### Finding the biaxial strain in the (001) plane at which BaSrF4 (P4/nmm) reaches a target minimum direct gap

For BaSrF4 (P4/nmm), we searched for the biaxial strain in the (001) plane yielding a minimum direct gap of 6.833 eV within 0.003 eV, with each run calculated at the LDA level in SIESTA. Runs can be carried out only at -0.5, 0, +0.5 and +1 %, with no intermediate settings.

Starting at +1 %, we obtain 6.747 eV. With the first run placed at one end of the range of settings and its result too low, all remaining candidates lie on a single side. Among them, 0 % comes next, and it gives 6.824 eV. The last step went in the right direction but not far enough, so we continued further to −0.5 %, which gives 6.832 eV. The result lies close enough to 6.833 eV to fall within the tolerance, and no further runs are needed.